We look for the thickness of a film with (110) faces at which the minimum direct gap of Cs2PtBr6 (Fm-3m) reaches 1.31 eV within 0.01 eV, and answer this with PBEsol calculations in the unnamed plane-wave code. Calculations are possible at 3.8, 7.5, 11.3 and 15 Å and at no intermediate or further settings.

The search begins at 7.5 Å, where the result is 1.64 eV. The result exceeds the target, but one run alone does not indicate the direction. A second run at 11.3 Å gives 1.33 eV. This moves toward the target without reaching it, so the next run lies further on, at 15 Å. It gives 1.31 eV. This is close enough to the target of 1.31 eV, which ends the search after three runs.